# Screening crystals that contain tin for a specified transverse speed of sound

The target is a transverse speed of sound of 2.35 km/s, within 0.10 km/s, among 14 crystals that contain tin. Calculations with MACE-MPA-0 in MACE 0.3.16 were done for one candidate at a time.

The table below gives the mean atomic mass of every candidate, which was known beforehand.

| candidate | mean atomic mass (u) |
|---|---|
| Sn4Se7S (R3m) | 88 |
| Sn4S7O (R3m) | 60 |
| Cs4SnO4 (C2/c) | 79 |
| Ta3Mn3Sn2 (P-6m2) | 118 |
| CoNi6Sn (P4/mmm) | 66 |
| HfTiSn2S8 (C2/m) | 60 |
| Si5SnC2 (Cm) | 35 |
| Sr2ZrSnO6 (Fm-3m) | 48 |
| Nb6SnPb (Pm-3) | 110 |
| Si4SnC5 (Imm2) | 29 |
| SiGeSn2 (P2_1/m) | 85 |
| BaSnSO2 (P4/mmm) | 64 |
| ScTaPd2Sn2 (R3m) | 113 |
| NiAuSn8 (C222) | 121 |

Previous results indicate that, for crystals that contain tin, those with a higher mean atomic mass tend to have a lower transverse speed of sound. I used this to select the candidates.

The search started with Sr2ZrSnO6, giving a transverse speed of sound of 3.91 km/s. Since the result is too high, I moved to Sn4Se7S, whose mean atomic mass is higher at 88 u, and this gives 1.91 km/s. A linear estimate based on the last two results suggests a mean atomic mass of about 79 u. Of the remaining crystals, Cs4SnO4 (79 u) lies nearest to this, and its result is 1.28 km/s. Contrary to the rule of thumb, Cs4SnO4 is further from the target, so other factors besides the mean atomic mass must play a part. The search continues. Since the result is too low, I moved to HfTiSn2S8, whose mean atomic mass is lower at 60 u, and this gives 2.37 km/s. Since this is within the tolerance, the search ended here with the crystal that was being looked for, having needed four runs.